**Adjustment of biaxial strain in the (10-10) plane to reach a set density for MgHgSe2 (R3m)**

The question was at which biaxial strain in the (10-10) plane the density of MgHgSe2 (R3m) would be 5.864 g/cm³, with a tolerance of 0.010 g/cm³. It was answered by runs with LDA in VASP 6.6.1. Calculations could be carried out only at -2, -1, 0, +1 and +2 %.

Starting at 0 %, the calculation returned 5.941 g/cm³.

The result up to this point was too high. Because stretching a crystal usually lowers its density, the setting was changed to +1 %. This gave 5.890 g/cm³.

The change was in the right direction but too small. A run further along, at +2 %, gave 5.841 g/cm³.

No setting met the tolerance. The target of 5.864 g/cm³ fell between the results for the neighbouring settings +1 % and +2 %, yet both missed it. +2 % came closest, at 5.841 g/cm³. Linear interpolation between the two placed the target at about +1.5 %.